The aim is a volume per atom of 28.97 Å³ (tolerance 0.03 Å³) for Sb2Te2S (R3m), to be reached by varying the biaxial strain in the (0001) plane. Calculations use PBE+D3(BJ) in VASP 6.6.1. The accessible settings are restricted to 0, +0.75, +1.5 and +2.25 %.

The search begins at 0 %, with a result of 28.44 Å³. +0.75 % is chosen next because the value is too low and stretching a crystal usually gives it more volume. This run gives 28.63 Å³. Linear estimation from the two latest runs gives about +2.09 %. The nearest available setting is +2.25 %, which returns 28.97 Å³. The search ends at +2.25 %, where the result of 28.97 Å³ matches 28.97 Å³ within tolerance, after three runs.